Screening iridium-doped crystals for a target gap between filled and empty levels

Among 9 iridium-doped crystals, we search for one with a gap between filled and empty levels of 1.55 eV, within 0.07 eV. Candidates are calculated one at a time with HSE06 in the unnamed plane-wave code. From earlier calculations, the candidates have the following distances to the site's neighbours.

```
candidate  crystal structure                      defect  mean distance to neighbours (Å)
ZnS                   P6_3mc  Ir-doped, cell of 48 atoms                             2.37
SnS                     Pnma  Ir-doped, cell of 32 atoms                             2.38
Al2Ru                   Fddd  Ir-doped, cell of 48 atoms                             2.65
LiLa2FeO6                R-3  Ir-doped, cell of 40 atoms                             1.94
TaNO                    C2/m  Ir-doped, cell of 36 atoms                             2.00
GaSb             zinc blende  Ir-doped, cell of 32 atoms                             2.54
ZnTe             zinc blende  Ir-doped, cell of 32 atoms                             2.63
ZrO2                P4_2/nmc  Ir-doped, cell of 48 atoms                             1.99
SnO2                P4_2/mnm  Ir-doped, cell of 24 atoms                             2.01
```

Among iridium-doped crystals, a larger distance to the site's neighbours has mostly gone with a smaller gap between filled and empty levels in earlier results. The search uses this as a guide.

1. First, Ir-doped ZrO2 is calculated: 2.26 eV.
2. The result is too high. Next is Ir-doped ZnS, whose distance to the site's neighbours is larger (2.37 Å), giving 1.54 eV.

With the target of 1.55 eV met within tolerance, this crystal ends the search. In total, two runs were made.